PBEsol0 calculations in VASP are run one candidate at a time to find which of 11 crystals that contain potassium has a band gap of 2.8 eV, within 0.1 eV. Structures used here come from an earlier relaxation with PBEsol. For every candidate, the mean atomic mass is known in advance:

| candidate | mean atomic mass (u) |
|---|---|
| K3As (P6_3/mmc) | 48.1 |
| K5CuSb2 (R-3m) | 62.8 |
| KNaSe (P4/nmm) | 47.0 |
| K3Bi (P6_3/mmc) | 81.6 |
| KCrAs2S7 (C2) | 42.3 |
| KLiNb2O6 (R3) | 32.8 |
| KCrSb2S7 (C2) | 50.8 |
| KCrSbAsS7 (P1) | 46.6 |
| K3Sb (P6_3/mmc) | 59.8 |
| KCl (CsCl type) | 37.3 |
| K3P (P6_3/mmc) | 37.1 |

Guiding the choice here is a trend from earlier results for crystals that contain potassium, in which a higher mean atomic mass mostly comes with a smaller band gap. First, KLiNb2O6 is calculated, giving 4.8 eV. Too high. Next comes K3As, whose mean atomic mass is higher at 48.1 u, and it gives 1.4 eV. The last two results, joined by a straight line, suggest a mean atomic mass near 41.8 u. Next is KCrAs2S7 (42.3 u), the closest remaining, with 2.8 eV. With the target of 2.8 eV met within the tolerance, this crystal is the one that was looked for.